Calculations with PBEsol, run in VASP, are used to find the pressure that gives CoCu (Cmmm) a maximum atomic spin moment of 1.58 μB within 0.01 μB. The available settings are limited to 0, 5, 10 and 20 GPa, and no runs can be made at other values.

The search begins at 0 GPa, with a result of 1.60 μB.

The first value, obtained at the extreme setting, exceeds the target. Only one side is left open, and the next run, with 10 GPa, gives 1.55 μB.

Drawing a straight line through the last two results places the target at about 4.0 GPa. The run is made at 5 GPa, the nearest setting, and gives 1.58 μB.

Since this is within the tolerance, the search is closed, having taken three runs in total.

The following table gives every run described so far, in order of execution.

```
pressure (GPa)  max. spin moment of an atom (μB)
0                                           1.60
10                                          1.55
5                                           1.58
```